The minimum direct gap of Mg2Zn2CdO5 (R3m) as a function of strain along [0001] under uniaxial stress

Calculations with HSE06 in VASP were used to determine the strain along [0001] under uniaxial stress for which Mg2Zn2CdO5 (R3m) reaches a minimum direct gap of 2.04 eV, within 0.01 eV. We took structures that had already been relaxed with r2SCAN. The available runs are restricted to -3, -1.5, 0, +1.5 and +3 %, and intermediate settings were not computed.

Starting at 0 %, we obtain 2.09 eV. The value is above the target, but a single run gives no direction, so we tried -1.5 % next and obtained 2.12 eV.

From a straight line through the two latest points, the target should lie at about +2.5 %. The closest setting, +3 %, gives 1.98 eV. A straight line through the last two runs reaches the target at about +1.1 %. The nearest available setting is +1.5 %, which gives 2.04 eV. The target, 2.04 eV, is thus reached within the tolerance after four runs, and the search ends.